# Biaxial strain in the (11-20) plane as a handle on the mean nearest-neighbour distance of LiHF2 (R-3m)

At which biaxial strain in the (11-20) plane does the mean nearest-neighbour distance of LiHF2 (R-3m) reach 1.365 Å, to within 0.001 Å? We answer this with PBEsol calculations in VASP 6.6.1. We can run the calculations at 0, +1.5, +3 and +4.5 %, and at no other settings.

Starting at +4.5 %, we get 1.379 Å. The value so far is too high. Since stretching a crystal usually moves its atoms apart, the next run uses +3 %, which gives 1.373 Å.

A linear estimate from the last two runs puts the target near +1.0 %. We run at +1.5 %, the closest setting available, and get 1.367 Å. Still short of the target, so we move on to 0 %, which gives 1.361 Å. Between 0 % and +1.5 % the result crosses the target of 1.365 Å, yet neither setting is close enough. The best we can offer is +1.5 %, which gives 1.367 Å. Interpolating linearly between the two gives an estimate of about +1.0 %.